Calculations with PET-MAD-S 1.6 in UPET were used to find at which biaxial strain in the (0001) plane the density of W2Mo5N7 (P-6m2) came to 10.68 g/cm³, within 0.02 g/cm³. At no setting other than 0, +1, +2 and +3 % was a run possible.

The search began at 0 %, where the calculation gave 11.09 g/cm³. +1 % was tried next and gave 10.95 g/cm³. It had been chosen because the value was too high and because stretching a crystal usually lowers its density. From the last two runs, a linear estimate placed the target at roughly +2.9 %. The nearest setting available was +3 %, which gave 10.67 g/cm³. This was within the tolerance, and the search ended.